The task is to find which of 11 crystals with the rock-salt structure has a lattice parameter a of 5.70 Å, within 0.08 Å. The lattice parameter a is calculated with SevenNet-l3i5 in SevenNet 0.13.0, one candidate at a time. Before any calculation, we have the mean atomic mass of each candidate, as listed below.

| candidate | mean atomic mass (u) |
|---|---|
| TaC | 96.5 |
| CdTe | 120.0 |
| PbTe | 167.4 |
| InS | 73.4 |
| NaI | 74.9 |
| LaSb | 130.3 |
| NdSb | 133.0 |
| ScN | 29.5 |
| LaAs | 106.9 |
| TiN | 30.9 |
| LaP | 84.9 |

In earlier results for crystals with the rock-salt structure, the crystals whose mean atomic mass is higher mostly have a lattice parameter a that is larger. This trend guides the choice.

For ScN, the first candidate, the calculation gives a lattice parameter a of 4.51 Å. Too low. Following the rule of thumb, we choose NaI, whose mean atomic mass of 74.9 u is higher, and find 6.53 Å. To bring the value down, we move to a lower mean atomic mass and take TiN, at 30.9 u. The calculation gives 4.25 Å. The two latest results, taken on a straight line, point to a mean atomic mass of roughly 58.9 u. We choose InS, whose mean atomic mass of 73.4 u is the nearest remaining, and obtain 5.65 Å. Since the result is within the tolerance, the search has found its crystal.